# Finding the biaxial strain in the (0001) plane that gives Lu2YSc3O9 (P3m1) the wanted density

Here the target is a density of 6.669 g/cm³ for Lu2YSc3O9 (P3m1), within 0.020 g/cm³, and the quantity we vary is the biaxial strain in the (0001) plane. Calculations are done with PET-MAD-S 1.6 in UPET. Keep in mind that calculations are available only at -3, -1.5, 0, +1.5 and +3 %, so the answer has to be one of these settings.

The first run, at +1.5 %, gives 6.543 g/cm³.

So far the result is too low. Recall that stretching a crystal usually lowers its density. Following that, we try -1.5 % next and obtain 6.725 g/cm³.

The linear estimate through the last two runs is about -0.6 %. At 0 %, the nearest setting available, the result is 6.632 g/cm³.

There is no setting that works. The target of 6.669 g/cm³ falls between the results of the neighbouring settings -1.5 % and 0 %, and neither result is close enough. We take 0 %, the closer of the two, which gives 6.632 g/cm³. Connecting the two results with a straight line, the target is reached at about -0.6 %.